The mean nearest-neighbour distance of ZrTi3Si2Ge2 (Pm) should come to 2.48 Å, within 0.01 Å. The question is which pressure achieves this, and PBE calculations in CP2K settle it. Runs were possible at a fixed set of values, namely 0, 4, 8, 12 and 16 GPa.

We start at 0 GPa. The result is 2.56 Å. The value stands too high at this point. Because pressure usually brings the atoms closer together, the right move is clear. The search goes to 8 GPa. There it finds 2.52 Å. A straight line through the last two runs reaches the target at about 16.0 GPa. The nearest available setting is 16 GPa, which gives 2.48 Å. This meets the target closely enough, and the search ends.